Selection from crystals that contain calcium by effective electron mass

For 13 crystals that contain calcium, the aim was to find one with an effective electron mass of 0.20 mₑ, within 0.01 mₑ. The effective electron mass was obtained one candidate at a time, with PBEsol in VASP. The table below gives the band gap for each candidate, as obtained in earlier calculations.

| candidate | band gap (eV) |
|---|---|
| CaF2 (fluorite) | 7.2 |
| Ca2TaBiO6 (C2/m) | 2.2 |
| NaCa2LiSi2H2O8 (P1) | 4.7 |
| SrCa2S3 (P-3m1) | 2.2 |
| CaZr3Pb2O9 (P4mm) | 2.5 |
| CaSn2PbO6 (P4/mmm) | 1.6 |
| Ca2MgTe3 (Cc) | 2.7 |
| Ca2TeS (P4/mmm) | 1.6 |
| CaAlSnBO6 (R3) | 3.0 |
| Ca2ZrSnO6 (R3m) | 3.5 |
| CaZnO2 (I4_1/amd) | 2.4 |
| Sr2CaSn3O9 (P4/mmm) | 1.4 |
| CaTa2O6 (P-31m) | 4.2 |

For crystals that contain calcium, a larger band gap has been found in earlier results to go mostly with a larger effective electron mass. The choice was guided by this.

1. The first candidate taken was CaTa2O6, and its effective electron mass came out as 1.32 mₑ.
2. Too high a result was obtained, and the next candidate, Sr2CaSn3O9, was picked for its smaller band gap of 1.4 eV. Its result is 0.20 mₑ.

This lies within the tolerance, and the search was stopped after two runs, with this crystal as the result.